Choosing among crystals of three elements by mean nearest-neighbour distance

In this exercise, the mean nearest-neighbour distance of 13 crystals of three elements is calculated one candidate at a time, using revPBE in SIESTA 5.4.2, until one comes within 0.0400 Å of 2.6980 Å. The table below lists the mean atomic mass of each candidate, which is already known.

\begin{tabular}{lrr}
\hline
candidate & structure & mean atomic mass (u) \\
\hline
NaYBi & I4/mmm & 107.0 \\
ZnSnN2 & P3m1 & 53.0 \\
GeSiO3 & cubic perovskite & 29.7 \\
BaPd2As2 & I4/mmm & 100.0 \\
ZnSiP2 & P-4m2 & 38.9 \\
Nb2Ge3C5 & R3m & 46.4 \\
Ca3MgF8 & Pm-3m & 24.7 \\
GaAlP2 & P-4m2 & 39.7 \\
BaRu2As2 & I4/mmm & 97.9 \\
AuPdSn8 & C222 & 125.3 \\
LuGaSn & Imma & 121.1 \\
TiMn2Mo & Heusler & 63.4 \\
ZnSiP2 & Pmn2\_1 & 38.9 \\
\hline
\end{tabular}

For crystals of three elements, previous calculations suggest that the mean atomic mass and the mean nearest-neighbour distance tend to rise together. We choose the next candidate on that basis.

1. The first candidate is BaPd2As2, whose mean nearest-neighbour distance comes out at 2.8112 Å.
2. The result is above the target, so we move to a crystal with a lower mean atomic mass. We choose BaRu2As2 (97.9 u), which gives 2.6831 Å.

That matches the target of 2.6980 Å within the tolerance, and the search is complete after two runs.